A target maximum zone-centre phonon frequency without LO shift among crystals with the wurtzite structure

I wanted to find which of 9 crystals with the wurtzite structure has a maximum zone-centre phonon frequency without LO shift of 327.2 cm⁻¹, within 10.0 cm⁻¹, calculating the maximum zone-centre phonon frequency without LO shift for one candidate at a time with vdW-DF-C09 in SIESTA. The candidates and their known mean atomic mass are as follows.

```
candidate	mean atomic mass (u)
AlN	20.5
AlP	29.0
GaN	41.9
CuO	39.8
SiGe	50.4
ZnO	40.7
AlSb	74.4
CdSe	95.7
InN	64.4
```

Among crystals with the wurtzite structure, earlier results indicate that a higher mean atomic mass usually comes with a lower maximum zone-centre phonon frequency without LO shift. This tells me which candidate to try. Starting candidate: CuO, result 517.0 cm⁻¹. Since the value exceeds the target, I took InN, whose mean atomic mass is higher at 64.4 u. The result was 543.2 cm⁻¹. The result for InN moved away from the target, against the rule of thumb, so mean atomic mass alone does not settle the matter. I continued the search. To bring the value down, I picked CdSe, with a higher mean atomic mass (95.7 u), and got 196.4 cm⁻¹. Since the value falls short of the target, I took AlSb, whose mean atomic mass is lower at 74.4 u. The result was 323.7 cm⁻¹. With this result inside the tolerance, I have found the crystal, after four runs.